Reaching a set mean nearest-neighbour distance in TaMoSe4 (single layer) by changing the share of Se replaced by S

Target: a mean nearest-neighbour distance of 2.4907 Å for TaMoSe4 (single layer), with a tolerance of 0.0060 Å. We vary the share of Se replaced by S and calculate each case with r2SCAN in GPAW 26.7.0. Only 0, 25, 50, 75 and 100 % are possible settings for a run here.

At 75 % the result is 2.4506 Å. That is too low. One run does not tell us which way to go, so we try 100 % next and get 2.4296 Å.

The linear estimate from the last two runs is about 27 %. The nearest setting we can use is 25 %: 2.4873 Å. That is inside the tolerance. No further runs are needed.